We seek, among 13 films that contain magnesium, a crystal whose surface energy equals 2.386 J/m² to within 0.070 J/m², calculating the surface energy of each candidate in turn with SevenNet 0.13.0 using SevenNet-0.

Previous calculations have established the mean nearest-neighbour distance for each candidate, and the table that follows gathers these results.

```
candidate         crystal structure    film  mean nearest-neighbour distance (Å)
MgZn3O4(010)                   Amm2   4.0 Å                               1.9592
MgTiBi2O6(11-20)                R-3  11.3 Å                               2.0287
MgSnN2(11-20)                 P-6m2   5.6 Å                               2.1159
MgCd3(111)               Cu3Au type   7.7 Å                               3.1391
Mg2SbN3(100)                 Cmc2_1  15.4 Å                               2.0206
MgZn2Te3(11-20)                P3m1   4.4 Å                               2.6370
MgZnSeS(11-20)                 P3m1  10.0 Å                               2.4026
CaMg2Sb2(10-11)               P-3m1  17.7 Å                               2.9175
MgPdO2(10-10)                  R-3m   3.5 Å                               1.9968
Mg2ZnCdO4(11-20)               R-3m   7.7 Å                               2.0959
Mg2ZnO3(001)                   Immm   4.5 Å                               2.0899
Li5Mg(10-10)                  P-62m  13.7 Å                               2.9814
MgZnCdO3(11-20)                P3m1   6.3 Å                               2.0021
```

Among films that contain magnesium, earlier results indicate that a larger mean nearest-neighbour distance mostly goes together with a lower surface energy, which served as a guide in selecting the next candidate. The first candidate is Mg2SbN3(100), whose surface energy comes out as 1.174 J/m². Too low a result leads next to MgZn3O4(010), whose mean nearest-neighbour distance of 1.9592 Å is smaller, and the calculation gives 2.408 J/m². The crystal thus satisfies the requirement, and the search concluded after two runs.